Sought is the biaxial strain in the (001) plane at which AlAs (zinc blende) has a mean nearest-neighbour distance of 2.4647 Å (within 0.0010 Å). Calculations with PBE+D3(BJ) in GPAW 26.7.0 are used for this. Runs may be carried out at -1.5, -0.75, 0, +0.75 and +1.5 %, and at no other settings.

First, +1.5 % is tried. This gives 2.4686 Å.

It is known that stretching a crystal usually moves its atoms apart. With the current value too high, the search was therefore moved to 0 %, which gave 2.4564 Å.

About +1.02 % is obtained as a linear estimate from the last two runs. +0.75 % is the nearest setting available, and 2.4625 Å is found there.

The target of 2.4647 Å could not be met within the tolerance. It lies between the results for +0.75 % and +1.5 %, two neighbouring settings, of which +0.75 % comes closer with 2.4625 Å. Interpolating linearly between the two results, 2.4647 Å is reached at about +1.02 %.